This memo describes a search for the biaxial strain in the (001) plane at which TaRuWMo (F-43m) has a density of 14.445 g/cm³, within 0.030 g/cm³. Each run is a calculation with PBE in SIESTA 5.4.2. The available settings are limited to 0, +1, +2 and +3 %, and no runs are possible between or beyond them.

The first run, at +3 %, gives 14.104 g/cm³. With the result too low, the choice of the next setting follows from the fact that stretching a crystal usually lowers its density. Running +2 % gives 14.273 g/cm³.

From the last two runs, a linear estimate places the target near +1.0 %. The run at +1 %, the nearest available setting, gives 14.441 g/cm³. The value falls within the tolerance of the target, which completes the search in three runs.